Screening crystals of space group I4/mmm by Debye temperature

This search goes through 13 crystals of space group I4/mmm to find one whose Debye temperature is 161.62 K, within 10.00 K. Candidates are run one at a time with MACE-MPA-0 in MACE. Earlier calculations give the mean nearest-neighbour distance of each candidate, listed in the table below.

```json
[
  {"candidate": "Lu5YAl2N2", "mean nearest-neighbour distance (Å)": 2.5170},
  {"candidate": "BaRu2Bi2", "mean nearest-neighbour distance (Å)": 2.8540},
  {"candidate": "Al6Cu2Ru", "mean nearest-neighbour distance (Å)": 2.5157},
  {"candidate": "KMn2As2", "mean nearest-neighbour distance (Å)": 2.6090},
  {"candidate": "Ba3Ga2O6", "mean nearest-neighbour distance (Å)": 2.1868},
  {"candidate": "Cs5RbBr2O2", "mean nearest-neighbour distance (Å)": 3.1145},
  {"candidate": "ZrPt8", "mean nearest-neighbour distance (Å)": 2.8172},
  {"candidate": "Co4Rh", "mean nearest-neighbour distance (Å)": 2.4936},
  {"candidate": "Nb2MoCN2", "mean nearest-neighbour distance (Å)": 2.1218},
  {"candidate": "LaFe2As2", "mean nearest-neighbour distance (Å)": 2.4954},
  {"candidate": "Rb5Sr2As3", "mean nearest-neighbour distance (Å)": 3.4736},
  {"candidate": "GaNi7P2", "mean nearest-neighbour distance (Å)": 2.3008},
  {"candidate": "V4Pd5", "mean nearest-neighbour distance (Å)": 2.6849}
]
```

For crystals of space group I4/mmm, earlier results suggest that the Debye temperature is mostly lower when the mean nearest-neighbour distance is larger. The choice of candidates follows this trend.

The first candidate is Lu5YAl2N2, and its Debye temperature comes out as 358.18 K.

Too high, so we choose a larger mean nearest-neighbour distance. The next candidate is Cs5RbBr2O2 (3.1145 Å), which gives 155.61 K.

This crystal therefore meets the target of 161.62 K, and the search is complete after two runs.